### Finding the biaxial strain in the (110) plane at which Sr2TiO4 (I4/mmm) reaches a target static permittivity

Calculations with PBE in VASP 6.6.1 are used to find the biaxial strain in the (110) plane at which the static permittivity of Sr2TiO4 (I4/mmm) equals 146 to within 3. Only the settings -2, -1, 0 and +1 % were available for the runs.

First, 0 % is tried, giving 106.

One run does not reveal in which direction a higher value lies, so a second run is made at −2 %. The result is 90.

Going the other way, the next run is at +1 % and gives 144.

The tolerance is satisfied at this point, which concludes the search.